Calculations with PBE0, run in VASP 6.6.1, are used here to find which of 10 crystals of space group P3m1 has a band gap of 1.494 eV, within a tolerance of 0.020 eV, testing one candidate at a time. These calculations start from structures that had already been relaxed, using PBE+D3(BJ) rather than the method applied here. The following table shows the mean atomic mass of each candidate, a property available before the search begins.

| candidate | mean atomic mass (u) |
|---|---|
| Ga8Te2Se3S3 | 71.63 |
| Zn3In2Te6 | 108.31 |
| In8Te2Se3S3 | 94.18 |
| W3MoSe2S6 | 83.15 |
| ZrSnSe4 | 87.64 |
| TiSn3Se6S2 | 78.50 |
| LaGaTe3 | 118.29 |
| HfSnSe3S | 94.36 |
| Al8Te2Se3S3 | 50.26 |
| ZrSnS4 | 56.36 |

The choice of candidates is guided by what earlier results show for crystals of space group P3m1: a higher mean atomic mass usually comes with a smaller band gap.

We start with W3MoSe2S6. Its band gap is 1.878 eV. To bring the value down toward the target, we take Zn3In2Te6, with a higher mean atomic mass of 108.31 u. Its result is 0.842 eV. A straight line through the last two results puts the target at a mean atomic mass of about 92.48 u. Of the candidates left, In8Te2Se3S3 comes nearest (94.18 u), and it gives 1.496 eV. This is close enough to the target of 1.494 eV, so this crystal is the one the search was looking for, found after three runs.